## The thickness of a film with (100) faces that gives Al2O3 (C2/m) a chosen electron affinity

This entry finds the thickness of a film with (100) faces at which the electron affinity of Al2O3 (C2/m) reaches 2.572 eV, within 0.010 eV. Calculations with PBEsol in VASP 6.6.1 supply each value. Only the settings 5.7, 11.5, 17.2 and 22.9 Å are available for this search.

The initial setting is 17.2 Å, and the result is 2.524 eV. The value is too low, and a single run gives no direction, so the next run uses 11.5 Å. It yields 2.577 eV. This lies within the tolerance, so the search stops here.